At what biaxial strain in the plane normal to [111] does the pressure of BaTiO3 (cubic perovskite) reach -5.58 GPa, within 0.20 GPa? Calculations with PBE in the unnamed code are used to answer this. Calculations are available only at +0.5, +1, +1.5, +2 and +2.5 %.

We start at +2 %, which gives -4.48 GPa. So far the value is too high. The next setting, +2.5 %, is chosen on the side indicated by the fact that stretching a crystal lowers the pressure in it, and it gives -5.49 GPa. This meets the target of -5.58 GPa within the tolerance, and no further runs are needed.